Screening crystals that contain gallium for a target band gap

Using GPAW with r2SCAN, candidates from 13 crystals that contain gallium are calculated one by one until one has a band gap of 1.103 eV within 0.100 eV. Geometries come from an earlier relaxation with PBE+D3(BJ). For guidance, the known mean atomic mass of each candidate appears in the following table.

```
candidate,mean atomic mass (u)
LiGaNCl (R3m),32
GaTe (R3m),99
GaInSe2 (P-6m2),86
YGaSe3 (P3m1),79
GaInTe2 (P-6m2),110
GaSe (R3m),74
GaS (R-3m),51
GaIn3Se4 (P3m1),91
NaGaBr4 (Cmcm),69
Ga2PBr (R3m),63
Ga3InSe4 (P3m1),80
Ga4In4Se7S (P3m1),83
LaGaTe3 (P3m1),118
```

For crystals that contain gallium, a higher mean atomic mass has mostly gone with a smaller band gap in earlier results. The choice is guided by that.

Starting with GaIn3Se4 gives 0.734 eV. Too low. Turning to a lower mean atomic mass, the next candidate is Ga3InSe4 (80 u), which gives 1.069 eV. This crystal is the one sought, matching 1.103 eV. The search ends after two runs.